# Tuning the electron affinity of GaN (zinc blende) through the thickness of a film with (110) faces

To find where the electron affinity of GaN (zinc blende) equals 4.018 eV within 0.008 eV, we vary the thickness of a film with (110) faces and calculate each setting with r2SCAN in the unnamed plane-wave code. We compute this quantity only at 4.9, 8.1, 11.3 and 14.6 Å.

Starting at 4.9 Å, we obtain a value of 4.133 eV. Because the first run sits at an extreme setting and its value exceeds the target, every remaining candidate lies on one side. The next run uses 11.3 Å and yields 3.985 eV. The target lies between the results at 4.9 Å and 11.3 Å, so we run at 8.1 Å next, which gives 4.015 eV. This run satisfies the tolerance and completes the search.